Search over pressure for the lattice parameter c of ZrHfTi2Si4 (Pmmm)

The pressure at which ZrHfTi2Si4 (Pmmm) has a lattice parameter c of 7.6216 Å (tolerance 0.0040 Å) is determined from a series of r2SCAN calculations with VASP. Calculations are available only at 0, 3, 6 and 12 GPa.

Run 1: 3 GPa, result 7.6887 Å.

The result is too high. The next setting, 12 GPa, was taken on the side indicated by the fact that pressure usually shortens the lattice parameters. It gave 7.6220 Å.

This is within the tolerance of the target, and the search ends.